### SiGe4Sn3 (R3): setting the volume per atom by means of the biaxial strain in the (0001) plane

Which biaxial strain in the (0001) plane brings the volume per atom of SiGe4Sn3 (R3) to 25.3 Å³, within 0.1 Å³, was established by successive r2SCAN calculations with VASP. Calculations are available only at -1, 0, +1 and +2 %, so the search is confined to these settings.

A first run at 0 % produces 24.6 Å³. Because stretching a crystal usually gives it more volume, a result that is too low points to the side of the range where +1 % lies, and the run at that setting gave 24.9 Å³. Drawing a straight line through the last two points suggests a setting of about +2.3 %. The calculation at +2 %, the nearest possible value, gives 25.3 Å³. This is close enough to the target of 25.3 Å³, and the search ended after three runs.